**Finding the pressure that gives GaAlAs2 (R3m) a target lattice parameter c**

Using PBE as run in VASP, calculations are performed for GaAlAs2 (R3m) at several values of the pressure until its lattice parameter c lies within 0.01 Å of 19.77 Å. For this question, the available settings are 0, 0.5, 1 and 1.5 GPa. Runs at any setting in between cannot be made.

The search begins at 1.5 GPa, where the result is 19.73 Å.

Pressure usually shortens the lattice parameters, as is known from physics. With the current value too low, this fixes the side on which the next setting lies, and 1 GPa was therefore run. Its result was 19.78 Å. With this result the target of 19.77 Å is met within the tolerance, and the search ends.